This record follows a search for the pressure that brings the lattice parameter a of Na2AlBC2 (P-6m2) to 3.164 Å, within 0.002 Å. All runs used RPBE in VASP 6.6.1. Results can be looked up for the settings 0, 2, 4 and 6 GPa, but not for any intermediate setting.

We start at 0 GPa, which gives 3.193 Å. At this point the result is too high. It is known that pressure usually shortens the lattice parameters. The search therefore continues with 2 GPa, and the value becomes 3.178 Å.

From a linear estimate based on the last two runs, the target should lie at about 3.9 GPa. Running at 4 GPa, the closest available setting, gives 3.163 Å. That is close enough to the target of 3.164 Å, and the search ends after three runs.